Here we search for a refractive index of 2.7, within 0.1, among 12 crystals that contain nitrogen. Candidates are calculated one at a time with PBEsol in VASP 6.6.1. Earlier calculations give the band gap of each candidate, listed in the table below.

| candidate | structure | band gap (eV) |
|---|---|---|
| CaMg2C3N6 | C2/m | 3.729 |
| Zr3Si3N8 | R-3m | 0.957 |
| Y2InN3 | P-3m1 | 1.241 |
| Li2CN2 | I4/mmm | 3.635 |
| Th2SN2 | I4/mmm | 1.815 |
| Ca2BrN | R-3m | 2.314 |
| YAlN2 | P-4m2 | 0.778 |
| Al6AsN5 | P31m | 2.743 |
| ScAlGa2N4 | P-42m | 2.521 |
| ZrSi2N4 | spinel | 3.025 |
| GaN | zinc blende | 1.728 |
| ScAlB2N4 | R3m | 2.265 |

Among crystals that contain nitrogen, earlier results show the refractive index mostly falling as the band gap rises: a larger band gap usually means a lower refractive index. This guides the search.

For Y2InN3, our first candidate, the calculation gives 3.0.

That is too high, so the next candidate should have a larger band gap: Th2SN2, with 1.815 eV. It gives 2.9.

From a linear estimate based on the last two runs, the target should lie at a band gap near 2.963 eV. The closest candidate left is ZrSi2N4, with 3.025 eV. Its result is 2.8.

This lies within the tolerance of the target, so we have found our crystal.